Using CHGNet 0.3.0 in the chgnet package, I searched for the pressure at which Mg3CdO4 (Pm-3m) has a density of 4.854 g/cm³, within 0.009 g/cm³. Calculations are possible at 0, 1.5, 3, 4.5 and 6 GPa only, and at no other setting.

My first run was at 0 GPa, and the result is 4.717 g/cm³. The current value is too low. From physics, pressure raises the density. The next setting is therefore 3 GPa, and there the value is 4.814 g/cm³. The linear estimate from the last two runs is about 4.2 GPa. I used 4.5 GPa, the nearest setting available, and it gives 4.851 g/cm³. The result meets the target of 4.854 g/cm³ within the tolerance, so the search ends after three runs.

The runs described above are listed below in chronological order.

| pressure (GPa) | density (g/cm³) |
|---|---|
| 0 | 4.717 |
| 3 | 4.814 |
| 4.5 | 4.851 |